Calculations with SevenNet-l3i5 in SevenNet 0.13.0, one candidate at a time, are used to find which of 13 crystals that contain zinc has a density of 5.01 g/cm³, allowing 0.20 g/cm³.

For every candidate, the mean atomic mass is known in advance and given in the following table.

```
candidate            mean atomic mass (u)
Zn4CdSnO6 (Cm)                       49.1
Zn3Al2S6 (R3)                        40.2
Zn11Co2 (I-43m)                      64.4
ScVZn2 (P4/mmm)                      56.7
Sc2ZnAl (P4/mmm)                     45.6
MgZn2Al2Si3N8 (Pm)                   25.3
MgZnCdO3 (Cm)                        41.7
Mg3ZnSi2O8 (Pmc2_1)                  23.0
MgZnTe2 (Cmmm)                       86.2
Ca2ZnGe (Fmmm)                       54.5
Mn3Zn4Pt (Cmmm)                      77.7
ZnSe (zinc blende)                   72.2
ZnCu6Bi (P-6m2)                      82.0
```

For crystals that contain zinc, previous calculations show that those with a higher mean atomic mass usually also have a higher density, and the search makes use of this trend.

First in line is ScVZn2, with a calculated density of 5.83 g/cm³. Since the value is above the target, the search moves to a crystal with a lower mean atomic mass, namely Zn4CdSnO6 (49.1 u), which gives 5.79 g/cm³. That is too high, so the next candidate should have a lower mean atomic mass: MgZnCdO3, with 41.7 u. It gives 5.04 g/cm³. That is within the tolerance, so this crystal is the one the search was looking for, found after three runs.